Suppose we need the density of Pt (fcc) to be 21.082 g/cm³, within 0.010 g/cm³. Calculations with r2SCAN+SOC in the unnamed code tell us which biaxial strain in the (110) plane achieves this. Calculations are available only at the following settings: -0.5, 0, +0.5 and +1 %.

The search opens with a run at 0 %, which gives 21.156 g/cm³. With the result too high, we can rely on a simple physical fact: stretching a crystal usually lowers its density. The setting that this suggests next is +1 %, and it gives 20.989 g/cm³.

A linear estimate from the last two points puts the target near +0.44 %, so we run at +0.5 %, the closest setting, and obtain 21.080 g/cm³. That is close enough to the target of 21.082 g/cm³, and the search stops.